## The share of C replaced by Ge needed for a chosen mean nearest-neighbour distance in C (diamond)

Target: a mean nearest-neighbour distance of 1.860 Å for C (diamond), with a tolerance of 0.040 Å. We vary the share of C replaced by Ge and calculate each case with rSCAN in GPAW. Any run has to use one of 0, 37.5, 50, 87.5 and 100 %. Settings in between are not available.

Run one, at 37.5 %: 1.776 Å. The value falls short, but one run gives no direction. At 87.5 % we get 2.232 Å. A straight line through the last two runs reaches the target at about 47 %. The nearest available setting is 50 %, and it gives 1.979 Å. So the search ends without a match. 37.5 % and 50 % are adjacent settings that bracket 1.860 Å, but neither is close enough. Of the two, 37.5 % is closer, giving 1.776 Å. A linear estimate puts the crossing at about 43 %.